For MgZnO2 (P-4m2), the biaxial strain in the (110) plane that gives a mean nearest-neighbour distance of 1.9798 Å, within 0.0004 Å, is sought with PBE+D3(BJ) calculations in SIESTA. Available settings for runs: -2.4, -1.6, -0.8 and 0 %, and none in between.

At 0 %, the result is 1.9847 Å.

The value so far is too high. Since stretching a crystal usually moves its atoms apart, the next run uses -0.8 %, which gives 1.9819 Å.

The last two runs, joined by a straight line, point to about -1.40 %. -1.6 % is the closest available and gives 1.9797 Å.

The result lies within tolerance, and the search is complete after three runs.